This search fixes the biaxial strain in the (001) plane for which MgZrTa2O8 (Cm) reaches a band gap of 3.19 eV, give or take 0.01 eV. Calculations: PBE, Quantum ESPRESSO. We can run the calculations only at 0, +1, +2 and +3 %.

First run at +3 %: 3.00 eV. At the extreme setting tried first, the value is too low, so only one direction is open. The next run takes +1 % and returns 3.19 eV. The result falls within the tolerance, and the search ends.